Among 11 crystals of three elements, the crystal with a basal-plane lattice thermal conductivity at 300 K of 58.41 W/(m K), within 2.00 W/(m K), was searched for by calculating candidates individually with PBEsol in VASP.

The transverse speed of sound of each candidate, as obtained in earlier calculations, appears in the table below.

```
candidate         transverse speed of sound (km/s)
TlBiTe2 (R-3m)                                1.60
InAlSb2 (R3m)                                 2.21
Sc2InN3 (I4/mmm)                              4.75
Al3Sb2As (P3m1)                               2.77
ZnAl2Se4 (I-4)                                2.42
Sr2PBr (R-3m)                                 2.30
Sr2AsBr (R-3m)                                2.09
GaAgTe2 (I-42d)                               1.73
MgGeN2 (P3m1)                                 4.07
Bi2SeO2 (I4/mmm)                              1.90
MgCd2Se3 (P3m1)                               1.76
```

Earlier data for crystals of three elements suggest that the transverse speed of sound and the basal-plane lattice thermal conductivity at 300 K vary together: where the transverse speed of sound is higher, the basal-plane lattice thermal conductivity at 300 K is mostly higher as well. The choice of candidates followed this pattern.

For the first candidate, GaAgTe2, the calculation gave 2.82 W/(m K). With the result below the target, the search moved to MgGeN2, whose transverse speed of sound is higher at 4.07 km/s, and obtained 62.95 W/(m K). To lower the value, a candidate with a lower transverse speed of sound was selected. ZnAl2Se4, with 2.42 km/s, gave 7.15 W/(m K). The result lies below the target. The next candidate, Al3Sb2As, has a higher transverse speed of sound (2.77 km/s) and gave 29.52 W/(m K). On the basis of the results obtained so far and the rule that guided the search, the sought crystal should have a transverse speed of sound between 2.77 km/s and 4.07 km/s. None of the untried candidates falls within this range. The closest value found was that of MgGeN2, at 62.95 W/(m K).